**Share of Sn replaced by Hf as a control on the density of Si2GeSn3N8 (Pm)**

For Si2GeSn3N8 (Pm), the question is which share of Sn replaced by Hf yields a density of 6.7 g/cm³ within 0.1 g/cm³. Calculations with PBEsol, carried out in VASP, provide the answer. Calculations are available only at the following settings: 0, 33.3, 66.7 and 100 %.

The first run, at 66.7 %, gives 6.2 g/cm³. The value is too low, but with only one point the direction is unclear. A run at 33.3 % gives 5.7 g/cm³.

The direction of that step was wrong. Trying 100 % on the other side instead, the result is 6.7 g/cm³. The value falls within the tolerance, and the search stops here, having used three runs.